The goal is a maximum zone-centre phonon frequency without LO shift of 143.84 cm⁻¹ for PdSb (NiAs type), within 2.00 cm⁻¹. We vary the biaxial strain in the (10-10) plane and calculate with MACE-MPA-0 in MACE 0.3.16. Calculations are available only at 0, +1.5, +3 and +4.5 %.

We start at 0 %. This gives 187.30 cm⁻¹. The search began at an end of the available settings. That result exceeds the target. The next candidate is +1.5 %, on the only side left. It yields 169.65 cm⁻¹. A straight line through the last two points meets the target near +3.7 %. We take +3 %, the nearest setting, which gives 154.66 cm⁻¹. Drawing a straight line through the last two results points to about +4.1 %. At the nearest setting, +4.5 %, the result is 143.69 cm⁻¹. The target is reached within the tolerance. In total, four runs were made.